**Finding the strain along [11-20] under uniaxial stress at which PtMoS4 (P-6m2) reaches a given volume per atom**

Which strain along [11-20] under uniaxial stress gives PtMoS4 (P-6m2) a volume per atom of 17.857 Å³, within 0.010 Å³? Runs with PBE+D3(BJ) in GPAW 26.7.0 settle the question. Calculations are available only at the following settings: -1.6, -0.8, 0, +0.8 and +1.6 %.

The run at 0 % comes first and gives 17.877 Å³.

The value so far is too high. Since stretching a crystal usually gives it more volume, the next run uses -1.6 %, which gives 17.782 Å³.

With the target between the values at -1.6 % and 0 %, the search moves to -0.8 %, which gives 17.824 Å³.

The search ends without a setting that meets the target. The settings -0.8 % and 0 % are adjacent, and their results enclose 17.857 Å³, yet both lie outside the tolerance. Of the two, 0 % comes closest with 17.877 Å³. Interpolating linearly gives about -0.30 %.